The target is a minimum direct gap of 4.36 eV for Si3N4 (P31c), with a tolerance of 0.02 eV. The biaxial strain in the (0001) plane is varied, and each setting is calculated with vdW-DF-cx in SIESTA. The structures used here were relaxed with LDA before these calculations were made. Only the values 0, +0.8, +1.6 and +2.4 % can be sampled in the calculations.

We start at 0 %. The result is 4.68 eV.

Run one used the outermost setting, and the value came out too high. The remaining settings are all on one side. The search moved to +1.6 %. This run gave 4.36 eV.

This value is close enough to the target. The search is complete after two runs.